### Adjusting the biaxial strain in the (001) plane to set the mean nearest-neighbour distance of AlWO4 (C2/m)

This section asks which biaxial strain in the (001) plane gives AlWO4 (C2/m) a mean nearest-neighbour distance of 1.9086 Å, within 0.0009 Å. Each run is a PBEsol calculation in VASP. Runs can be carried out at -1.2, 0, +1.2 and +2.4 % but not in between or beyond these settings.

The search begins at 0 %, with a result of 1.8997 Å. It is well established that stretching a crystal usually moves its atoms apart. With the current value too low, the sensible next choice is +1.2 %, and it yields 1.9061 Å. The last step went the right way but not far enough, so we continue to +2.4 %. It gives 1.9107 Å. Between +1.2 % and +2.4 %, which sit next to each other among the available settings, the result crosses the target of 1.9086 Å. Neither one falls within the tolerance, though, so the search stops without a match. +2.4 % comes closest with 1.9107 Å, and a straight line between the two would hit the target near +1.9 %.